Calculations with PBE+D3(BJ) in Quantum ESPRESSO 7.5 are used to find the strain along [11-20] under uniaxial stress at which GaBPN (P-6m2) has a volume per atom of 15.005 Å³, within 0.010 Å³. Runs are possible only at the following settings: 0, +0.8, +1.6 and +2.4 %.

The initial calculation is performed at 0 % and yields 14.783 Å³. Because stretching a crystal usually gives it more volume, and the value so far is too low, the search was moved to +1.6 %. A value of 14.927 Å³ was found.

A linear estimate from the last two runs places the target at about +2.47 %. The run is made at +2.4 %, the nearest available setting, and gives 15.001 Å³. This lies within the tolerance of the target, and the search is stopped here.